Our target is a volume per atom of 17.647 Å³ for ScS (rock salt), within 0.050 Å³. We vary the pressure and calculate each setting with PBE in CP2K. We restrict the search to 0, 2.5, 5 and 7.5 GPa, since these are the only settings at which a run is possible.

A first calculation at 2.5 GPa gives 17.220 Å³.

The last value is too low, and pressure lowers the volume per atom. So we step to 0 GPa, where the calculation returns 17.615 Å³. This result meets the target within the tolerance, and the search ends.